Here is the question. Which of these 15 point defects in crystals that contain aluminium has a maximum gap near the Fermi level of 2.350 eV, within 0.100 eV? We calculate the maximum gap near the Fermi level one candidate at a time, with LDA in VASP.

First, the known values. Earlier calculations give each candidate's change in volume per atom, as listed here.

```
candidate   crystal structure                                                                 defect  change in volume (%)
GaAlN2                  P-4m2                                             Ge-doped, cell of 32 atoms                 5.319
GaAlSb2                 P-4m2                                             In-doped, cell of 32 atoms                 1.222
Al2O3                    C2/m                                             Zr-doped, cell of 30 atoms                 2.871
AlInO3                    R32                                                               12.5% Sn                 0.878
Al3GaSb4                P-4m2                                             Ge-doped, cell of 32 atoms                -1.376
LiAlO2                   R-3m                                             Zn-doped, cell of 64 atoms                 2.914
Al4Ga2As5P               P3m1                                             Ge-doped, cell of 36 atoms                 0.159
Al2BiSb                 P-4m2                                                               12.5% Se                -1.101
AlGaIn2As4               Pmm2                                             Cd-doped, cell of 32 atoms                 1.043
AlBAs2                    R3m                                              S-doped, cell of 28 atoms                -1.963
ScAl2Ga3N6               P3m1                                             In-doped, cell of 36 atoms                 1.806
AlSb                 wurtzite  Sn-doped, +2.25% biaxial strain in the (0001) plane, cell of 36 atoms                 0.048
ScAl2GaO6                  R3                                             Sn-doped, cell of 40 atoms                 2.689
Al2AsP                   P3m1                                             Se-doped, cell of 32 atoms                 0.657
Al2GaN3                  P3m1                                                                 25% Sc                 5.480
```

Among point defects in crystals that contain aluminium, earlier results link the two properties. A larger change in volume per atom mostly comes with a larger maximum gap near the Fermi level. That guides the next choice. We calculate Sn-doped AlSb first and get 0.504 eV. Below target. We go to Sn-doped ScAl2GaO6, with its larger change in volume per atom of 2.689 %, and get 3.371 eV. Use the last two results for a linear estimate. It gives a change in volume per atom near 1.748 %. The best match left is In-doped ScAl2Ga3N6, at 1.806 %, which gives 2.287 eV. That result falls inside the tolerance. The search ends here with this crystal, after three runs.